Looking for a target lattice parameter a among crystals with the zinc-blende structure

We are looking for a crystal among 15 crystals with the zinc-blende structure with a lattice parameter a of 5.6028 Å, give or take 0.0700 Å. Each candidate is calculated in turn with PET-MAD-S 1.6 in UPET.

Here are the candidates with their known mean atomic mass:

```
candidate  mean atomic mass (u)
AlIn                      70.90
BeSe                      43.99
CuSe                      71.26
PtSe                     137.03
SnP                       74.84
TiSi                      37.98
PtSb                     158.42
HfN                       96.25
TcN                       55.50
InTe                     121.21
TaGe                     126.79
BAs                       42.87
InSb                     118.29
NbC                       52.46
ZnTe                      96.49
```

For crystals with the zinc-blende structure, earlier results suggest that the mean atomic mass and the lattice parameter a tend to rise together: a higher mean atomic mass mostly means a larger lattice parameter a. That guides which candidate to try.

First up is HfN, with a lattice parameter a of 4.8953 Å.

That is too low, so we pick a crystal with a higher mean atomic mass next: PtSe, whose mean atomic mass is 137.03 u. It gives 5.6391 Å.

The result falls inside the tolerance, so this crystal is the one we were after.